The task: find the pressure at which LaSc2AlO6 (R3) has a density of 4.840 g/cm³, within 0.020 g/cm³. We calculate with PBE in VASP. We restrict the search to 0, 3, 6, 9 and 12 GPa, since these are the only settings at which a run is possible.

The first run, at 0 GPa, gives 4.758 g/cm³. The value so far is too low. Since pressure raises the density, we move to 6 GPa, which gives 4.934 g/cm³. We fit a straight line to the last two runs and read off about 2.8 GPa. The run at 3 GPa, nearest to that, gives 4.849 g/cm³. The result matches 4.840 g/cm³ within the tolerance, which ends the search.